Our question is which of 8 point defects in crystals that contain molybdenum has a change in volume per atom of −0.8 %, allowing a tolerance of 0.2 %. We calculate the change in volume per atom with rVV10 in Quantum ESPRESSO, one candidate after another.

We can draw on earlier calculations here, since they give the distance to the site's neighbours of every candidate. The table that follows summarizes them.

```
candidate,crystal structure,defect,mean distance to neighbours (Å)
WMo3Te7Se,P3m1,16.7% Bi,3.164
WMoSe4,P-6m2,"Cl-doped, cell of 24 atoms",2.550
Ta2Mo2CN3,P3m1,25% W,2.234
WMoTe3S,P3m1,"Hf-doped, cell of 24 atoms",2.721
Ta3CrMo2N6,P3m1,16.7% O,2.326
MoS2,P6_3/mmc,"K-doped, cell of 24 atoms",2.773
MoN,P6_3/mmc,25% Na,2.450
NbMoS4,P-6m2,"Re-doped, +3% biaxial strain in the (0001) plane, cell of 24 atoms",2.439
```

To choose among the candidates, we rely on earlier results for point defects in crystals that contain molybdenum. In those, a larger distance to the site's neighbours has mostly been accompanied by a larger change in volume per atom.

We begin with WMo3Te7Se with 16.7% Bi, whose change in volume per atom comes out as 3.7 %. The result is too high. Following our rule, we turn to Cl-doped WMoSe4, which has a smaller distance to the site's neighbours of 2.550 Å, and obtain −0.9 %. Cl-doped WMoSe4 meets the target with −0.9 %, so the search ends after two runs.